Searching among crystals that contain magnesium for a given Debye temperature

The target is a Debye temperature of 390 K, within 5 K, among 8 crystals that contain magnesium. Each candidate is calculated separately with MACE-MPA-0 in MACE.

The table lists the volume per atom of each candidate from earlier calculations.

| candidate | volume per atom (Å³) |
|---|---|
| MgAs2O6 (P-42_1m) | 10.30 |
| MgPbTeSe (R3m) | 28.26 |
| MgZn5TeSe3S2 (Pm) | 24.01 |
| Mg2Zn3Se5 (R3m) | 25.11 |
| MgZn2Se3 (P-3m1) | 19.78 |
| MgMn2GaNi4 (R-3m) | 12.69 |
| Mg6TeSe4S (P3m1) | 27.60 |
| CaMgHf2P4 (P4/mmm) | 19.23 |

Among crystals that contain magnesium, a larger volume per atom mostly goes with lower values of Debye temperature, according to earlier results. The search uses this.

The search starts with MgPbTeSe: 198 K.

That is too low, so a crystal with a smaller volume per atom comes next: CaMgHf2P4, with 19.23 Å³. It gives 389 K.

The search therefore ends here with the crystal sought.